For SiCO4 (P2), the biaxial strain in the (001) plane is sought at which the minimum direct gap equals 6.411 eV, with a tolerance of 0.030 eV. The values are obtained from calculations with PBE in VASP. The atomic positions and cell shapes were taken from earlier relaxations carried out with PBEsol. For this purpose, computations are limited to the values 0, +1.5, +3 and +4.5 %.

The search begins at 0 %, where the result is 6.603 eV. A result above the target at the outermost setting leaves only one direction open for the search. The calculation proceeds to +1.5 %, which gives 6.421 eV. The target is thereby reached within the tolerance, and the search closes after two runs.